The biaxial strain in the (001) plane at which the minimum direct gap of YIn4N5 (I4/m) reaches 1.95 eV, within 0.02 eV, is sought here by calculations with mBJ in VASP 6.6.1. The crystal structures had previously been relaxed with r2SCAN. The settings considered here are restricted to -1.5, -0.75, 0, +0.75 and +1.5 %.

The search is begun at 0 %, where 1.85 eV is found. As the value lies below the target and one run alone does not indicate the trend, −1.5 % is tried next, giving 2.05 eV. A linear estimate from the last two runs places the target near −0.75 %. The closest setting available is −0.75 %, and it yields 1.95 eV. The target is thus reached within the tolerance, and the search was completed after three runs.